Of 8 sheets that contain hafnium, one is sought whose effective hole mass comes to 0.198 mₑ, within 0.009 mₑ. Each candidate is calculated in turn with optB88-vdW in CP2K.

The table gives the minimum direct gap of the candidates, known from earlier calculations.

```
candidate	form	minimum direct gap (eV)
Hf3Se5S	2 layers	1.43
HfNCl	2 layers	2.34
ZrHfS4	single layer	1.20
HfO2	single layer	5.32
HfPtSe2S2	single layer	0.97
HfSeS	3 layers	0.81
HfSe2	single layer	1.51
Hf2SnS6	single layer	1.58
```

Among sheets that contain hafnium, a larger minimum direct gap has mostly gone with a larger effective hole mass in earlier results, and the search uses this as a guide.

1. For the first candidate, Hf2SnS6, the effective hole mass comes out as 0.429 mₑ.
2. The value is too high. With a smaller minimum direct gap of 0.81 eV, HfSeS is next and gives 0.195 mₑ.

This crystal meets the target of 0.198 mₑ within the tolerance and is the one that was looked for.